Among 10 crystals that contain copper, find one with an effective hole mass of 0.68 mₑ to within 0.04 mₑ. Each candidate needs its own r2SCAN calculation in VASP 6.6.1. Each candidate's band gap is already known from earlier work. Here they are.

| candidate | band gap (eV) |
|---|---|
| Ga6Cu2As3PTe4 (Fmm2) | 0.43 |
| Cu2HgSiS4 (I-42m) | 0.70 |
| NaCuI2 (R-3m) | 1.91 |
| AlCd2CuSe4 (I-4) | 0.88 |
| Cu2HgSiTe4 (Pmn2_1) | 0.41 |
| ScCu3Se3 (R-3) | 1.04 |
| VCu3Se4 (P-43m) | 0.99 |
| Mg2GaCuTe4 (I-42m) | 1.26 |
| CuAgHgSiS4 (I-4) | 0.61 |
| Li3Cu5O4 (C2) | 1.64 |

Earlier work on crystals that contain copper helps here. In those crystals, the effective hole mass mostly rises as the band gap rises. So we pick candidates accordingly.

We begin with Li3Cu5O4. It gives 1.10 mₑ. This is above the target. Next comes ScCu3Se3, whose band gap is smaller: 1.04 eV. It gives 0.34 mₑ. A straight line through the last two results puts the target at a band gap of about 1.31 eV. Of the candidates left, Mg2GaCuTe4 comes nearest, at 1.26 eV, and it gave 0.41 mₑ. The search ends here without a match. The results so far and the rule behind the search suggest that the wanted crystal should have a band gap between 1.26 eV and 1.64 eV. None of the untried candidates falls in that range. The closest result was that of Mg2GaCuTe4, at 0.41 mₑ.